**Formation energy among crystals of four elements**

The question was which of 14 crystals of four elements had a formation energy of -2.64 eV/atom, within 0.10 eV/atom. The formation energy was calculated for one candidate at a time with r2SCAN in the unnamed plane-wave code. Below, the already known mean atomic mass is listed for every candidate.

\begin{tabular}{lrr}
\hline
candidate & structure & mean atomic mass (u) \\
\hline
Li3CoNi5Ge3 & Imm2 & 49.3 \\
LiInSnO4 & Pmc2\_1 & 43.5 \\
Mg4HfSnO8 & C2/m & 37.3 \\
Al3GaIn2N6 & P3m1 & 38.7 \\
ZnCu2GeSe4 & I-42m & 72.6 \\
Mg2ZrTiO6 & P4/mmm & 28.4 \\
Sc2AlGaO6 & P-6m2 & 28.3 \\
NbNiSi2Ge2 & C2 & 58.8 \\
Al2Ga2Sb3P & Cmm2 & 73.7 \\
LuYAl2O6 & Imm2 & 41.4 \\
Zr2HfGeO8 & Amm2 & 46.8 \\
InFeAgPd & F-43m & 96.2 \\
Sr2CdWO6 & Imm2 & 56.7 \\
Ti2TaNbRu4 & Pmmm & 96.7 \\
\hline
\end{tabular}

The search was guided by a trend seen earlier for crystals of four elements: where the mean atomic mass was higher, the formation energy was mostly higher as well.

For the first candidate, InFeAgPd, the result was -0.03 eV/atom. Since the value exceeded the target, the next candidate was Sr2CdWO6, with a lower mean atomic mass of 56.7 u. Its result was -2.57 eV/atom. After two runs, Sr2CdWO6 gave -2.57 eV/atom, which met the target.